At which biaxial strain in the (0001) plane does the density of Ag2SiTeO6 (R3) come to 6.38 g/cm³, within 0.01 g/cm³? Calculations with LDA in VASP answer the question. For this question, the data set offers runs at 0, +1.2, +2.4 and +3.6 % and nowhere else.

The search begins at 0 %, which gives 6.57 g/cm³. So far the result is too high. Because stretching a crystal usually lowers its density, the next run uses +2.4 % and obtains 6.43 g/cm³.

Drawing a straight line through the last two results, we expect the target at about +3.3 %. The run at +3.6 %, the nearest option, yields 6.38 g/cm³. The result is close enough to the target, and no further run is needed.